Which of these 10 crystals of space group Cmmm has a maximum zone-centre phonon frequency without LO shift of 659.80 cm⁻¹, within 20.00 cm⁻¹? We find out by calculating maximum zone-centre phonon frequency without LO shift for one candidate after another with PET-OMat-S in UPET. Let's start from what we have: the bulk modulus of every candidate, known from earlier calculations.

```json
[
  {"candidate": "Ir3RuO8", "bulk modulus (GPa)": 267},
  {"candidate": "Cr5Ni", "bulk modulus (GPa)": 164},
  {"candidate": "Al3CuRu2", "bulk modulus (GPa)": 169},
  {"candidate": "Ta3NbC4", "bulk modulus (GPa)": 309},
  {"candidate": "CsRbFe4As4", "bulk modulus (GPa)": 32},
  {"candidate": "Al3Ni2Ru", "bulk modulus (GPa)": 171},
  {"candidate": "Re3MoO12", "bulk modulus (GPa)": 226},
  {"candidate": "AlIn3Au2", "bulk modulus (GPa)": 66},
  {"candidate": "Pb4TeSeS2", "bulk modulus (GPa)": 47},
  {"candidate": "TiTaN", "bulk modulus (GPa)": 238}
]
```

For crystals of space group Cmmm, a higher bulk modulus has mostly gone with a higher maximum zone-centre phonon frequency without LO shift in earlier results, so that's a useful guide here.

We begin with Cr5Ni and get a maximum zone-centre phonon frequency without LO shift of 302.33 cm⁻¹. This is too low. A crystal with a higher bulk modulus is next. This is Ta3NbC4, with a bulk modulus of 309 GPa. It gives 656.93 cm⁻¹. This one meets the target of 659.80 cm⁻¹ within the tolerance, which makes it the crystal we were after.